**Dependence of the maximum atomic spin moment of Mn3Sn (I4/mmm) on biaxial strain in the (001) plane**

At which biaxial strain in the (001) plane does the maximum atomic spin moment of Mn3Sn (I4/mmm) come to 3.168 μB, within 0.009 μB? This is determined from PBE calculations carried out in FLEUR. All values refer to crystal structures that had been relaxed with PBEsol in an earlier step. Within the present scheme, calculations are possible exclusively at 0, +1.2, +2.4 and +3.6 %.

The first run, at +2.4 %, gives 3.193 μB. This is too high, and a single run does not show in which direction to move. A second run is therefore made at +1.2 %, giving 3.149 μB. The available settings do not include one that reaches 3.168 μB within the tolerance. The results for the neighbouring settings +1.2 % and +2.4 % lie on either side of it, with +1.2 % the closer at 3.149 μB. Linear interpolation between these results gives about +1.7 %.